My goal was to find, among 11 films that contain silver, one whose work function comes to 3.9 eV within 0.1 eV. I ran PBE calculations in the unnamed code for one candidate at a time. Here is the mean nearest-neighbour distance for each candidate, taken from earlier calculations:

| candidate | crystal structure | film | mean nearest-neighbour distance (Å) |
|---|---|---|---|
| Cu2AgSn(100) | – | 7 Å, Cu at the surface | 2.7142 |
| Ag2O(11-20) | CdI2 type | 12.8 Å | 2.2874 |
| Al6Cu4Ag2Pt3(001) | – | 13 Å, Ag at the surface | 2.5620 |
| Al3Cu4AgPt2(010) | Cm | 6.3 Å | 2.5100 |
| Al3Cu2Ag(001) | – | 13 Å, Ag at the surface | 2.5728 |
| CaAg4Bi2(10-10) | R-3m | 7.0 Å | 2.8653 |
| Al3Ag(001) | P2/c | 12.1 Å | 2.8259 |
| Cu3AgPt(11-20) | R3m | 4.1 Å | 2.5296 |
| NiCuAgSn(110) | F-43m | 6.7 Å | 2.6494 |
| CrAgTe2(11-20) | R3m | 6.2 Å | 2.6931 |
| LaAl3Ag(100) | I4mm | 10.9 Å | 2.7471 |

The choice was guided by earlier results on films that contain silver: those with a larger mean nearest-neighbour distance mostly have a smaller work function.

I started with Al3Ag(001), whose work function came out at 4.1 eV. That was too high. I tried CaAg4Bi2(10-10) next, with a mean nearest-neighbour distance of 2.8653 Å, which is larger, and found 3.9 eV. That makes this the crystal I was after, matching 3.9 eV closely enough.